Screening crystals of three elements for a target minimum direct gap

Target: a minimum direct gap of 3.7 eV, within 0.2 eV, among 10 crystals of three elements. Candidates are run one by one with TPSS in VASP 6.6.1. The geometries come from an earlier relaxation with PBEsol.

The table gives the known mean atomic mass for every candidate.

\begin{tabular}{lrr}
\hline
candidate & structure & mean atomic mass (u) \\
\hline
NaNbO3 & R-3 & 32.8 \\
TiSi3O8 & P3 & 21.7 \\
MgTiS3 & R-3 & 33.7 \\
KMgAs & P6\_3mc & 46.1 \\
Zn2CdSe3 & I-4m2 & 80.0 \\
Li3VO4 & Pmn2\_1 & 17.0 \\
Ti2SnO6 & C2 & 34.5 \\
Pb4TeSe3 & R-3m & 149.2 \\
SiGeO4 & I-4 & 27.5 \\
ZrHfO4 & I4\_1/a & 55.6 \\
\hline
\end{tabular}

Among crystals of three elements, a higher mean atomic mass has mostly gone with a smaller minimum direct gap in earlier results, and the choice follows this.

The search starts with KMgAs, which gives 0.5 eV. That is too low, so a crystal with a lower mean atomic mass is next: Li3VO4, at 17.0 u. It gives 4.2 eV. On a straight line through the last two points, the target lies near a mean atomic mass of 20.9 u. TiSi3O8 (21.7 u) is nearest and yields 4.5 eV. TiSi3O8 goes the wrong way despite its mean atomic mass. Other factors count too, and the search continues. A result above the target calls for a crystal with a higher mean atomic mass. The next candidate, Ti2SnO6 (34.5 u), gives 3.8 eV. The match to 3.7 eV identifies this crystal as the one sought. Four runs were made in all.